I search for the pressure that brings the volume per atom of Si7Ge8C (Cm) to 19.64 Å³ ± 0.07 Å³, calculating with PBE in CP2K 2026.2. The settings I can compute are limited to 0, 2, 4 and 6 GPa.

Run one, at 0 GPa: 20.56 Å³. The value so far is too high. Since pressure lowers the volume per atom, I moved to 2 GPa, which gives 20.06 Å³.

Drawing a straight line through the last two results puts the target near 3.7 GPa. At 4 GPa, the nearest setting, I obtain 19.62 Å³. The value is close enough to 19.64 Å³, so I end the search after three runs.

The table below lists every run described above, in the order I made them.

| pressure (GPa) | volume per atom (Å³) |
|---|---|
| 0 | 20.56 |
| 2 | 20.06 |
| 4 | 19.62 |